### Crystals that contain nitrogen: locating a crystal with a prescribed elastic constant C33

Among 10 crystals that contain nitrogen, the aim was to find one with an elastic constant C33 of 316 GPa within 10 GPa. The elastic constant C33 was calculated for one candidate at a time with PET-MAD-S 1.6 in UPET 0.3.1.

Previously calculated values of the formation energy for the candidates are summarised below.

```
candidate    structure  formation energy (eV/atom)
Hf4WN5          I4/mmm                       -1.48
AlGa3In2N6        P31m                       -0.61
Li4IN             R-3m                       -0.78
Al3SbPN           P3m1                       -0.38
V2SiS2N2         P-6m2                       -1.00
Ga4SbAs4N          R3m                       -0.18
Zr5SiN8           R-3m                       -1.54
Ge3Sn3P5N3         P-6                        0.36
HfNbVN3           I4mm                       -1.43
Al3In3Sb4N2       P3m1                       -0.07
```

Candidates were selected using the trend found earlier for crystals that contain nitrogen: a higher formation energy mostly came with a lower elastic constant C33.

For Li4IN, the first crystal calculated, the result was 68 GPa. As the last result was too low, the search moved to a lower formation energy and took Zr5SiN8 (-1.54 eV/atom), giving 321 GPa. This crystal met the requirement, and the search ended after two runs.